Screening crystals of space group Pm by mean nearest-neighbour distance

To find a crystal with a mean nearest-neighbour distance of 1.7003 Å (within 0.0100 Å) among 11 crystals of space group Pm, I ran LDA calculations in CP2K 2026.2, one candidate after another.

Here are the candidates with their mean atomic mass, which we already know:

```
candidate    mean atomic mass (u)
Al5InSb5As                  77.79
Al2NiCu4Ag                  59.34
AlGa5Sb6                    92.18
AlInAsP                     61.92
AlGa4In3Sb8                101.53
ZnHg3Se2S2                 111.15
GaInAsP                     72.61
AlGa5P6                     46.79
Si2GeSn2CN8                 35.02
AlGa5As6                    68.76
Ti5NiSiPbB                  60.46
```

Earlier results for crystals of space group Pm show that those with a higher mean atomic mass mostly have a larger mean nearest-neighbour distance, and I used that to guide the choice. First up was AlGa5As6, at 2.4332 Å. With the result too high, I turned to Si2GeSn2CN8, which has a lower mean atomic mass (35.02 u), and obtained 1.6987 Å. This crystal fits the target, so no further candidates needed checking.